**Choosing from crystals that contain indium by minimum optical phonon frequency**

The question is which of 13 crystals that contain indium has a minimum optical phonon frequency of 130.53 cm⁻¹, within 4.00 cm⁻¹. The minimum optical phonon frequency is calculated with PET-OMAD-S in UPET 0.3.1, one candidate at a time.

The bulk modulus for each candidate, from earlier calculations:

```
candidate,structure,bulk modulus (GPa)
Ga2In4As3P3,P3m1,61.45
AlInP2,P3m1,72.98
Al4GaIn2Sb7,Imm2,47.26
Ga3InP4,P-4m2,74.07
MgIn4CdTe8,F-43m,42.38
Sc4InN5,C2/m,194.94
ScInN2,R3m,136.43
ScInN2,Pmmn,177.24
Al2InSbP2,I-4m2,64.99
In5Sb3As2,R3m,45.86
Ga2In3Sb4N,R3m,49.32
In7Au4Sb,Amm2,70.27
Ga2In2Sb3P,R3m,47.19
```

Earlier results for crystals that contain indium point to a rule that holds for most of them: a higher bulk modulus goes with a higher minimum optical phonon frequency. The candidates were picked on that basis. The search begins with Ga2In2Sb3P, whose minimum optical phonon frequency is 28.25 cm⁻¹. Since the value is too low, the next choice is Sc4InN5, whose bulk modulus is higher at 194.94 GPa. The result is 129.93 cm⁻¹. That meets the target of 130.53 cm⁻¹, and the search stops after two runs.